# Matching a required formation energy within a set of crystals that contain titanium

Using Quantum ESPRESSO 7.5 at the PBEsol level, I search 10 crystals that contain titanium for a formation energy of -0.30 eV/atom, with a tolerance of 0.06 eV/atom, calculating one candidate at a time. I start from the volume per atom values of the candidates, known from earlier calculations and collected in the following table.

```
candidate              volume per atom (Å³)
Ti4Ni7Ge6 (Im-3m)                    13.040
Zr2TiTaSi4 (Pmm2)                    16.422
TiCoBi (half-Heusler)                17.604
TiNiSi4 (P4/mmm)                     14.420
Zr3TiN4 (Pm-3m)                      11.268
TiCrN2 (P-6m2)                       10.050
TiNb6N7 (R-3m)                       10.322
TiCrN2 (P2/m)                         8.883
TiTaAl4 (Amm2)                       15.635
TiGa3O6 (R3)                         10.012
```

In earlier results for crystals that contain titanium, candidates with a larger volume per atom mostly showed a higher formation energy. I choose the next candidate accordingly.

A first calculation for Ti4Ni7Ge6 yields -0.57 eV/atom. With the result below the target, I move to TiNiSi4, whose volume per atom of 14.420 Å³ is larger. The calculation gives -0.45 eV/atom. A straight line through the last two results puts the target at a volume per atom of about 16.145 Å³. Of the remaining candidates, Zr2TiTaSi4 (16.422 Å³) comes closest and gives -0.56 eV/atom. Contrary to the rule of thumb, Zr2TiTaSi4 lies further from the target, which shows that the volume per atom alone does not decide the outcome. Since the value is too low, the next candidate should have a larger volume per atom. I take TiCoBi (17.604 Å³), which yields -0.34 eV/atom. The value agrees with -0.30 eV/atom within the tolerance, so this crystal is the answer to the search.